Calculations with PBEsol, performed in VASP, are used to locate the share of Hf replaced by Ti at which HfN (rock salt) has a lattice parameter a of 3.12 Å, within 0.01 Å. Calculations are available only at the following settings: 0, 33.3, 66.7 and 100 %.

The search begins at 66.7 %, where the result is 3.06 Å.

Too low, then, though one run cannot tell which way to adjust. A second run at 33.3 % produces 3.12 Å.

With this result inside the tolerance, the search is complete after two runs.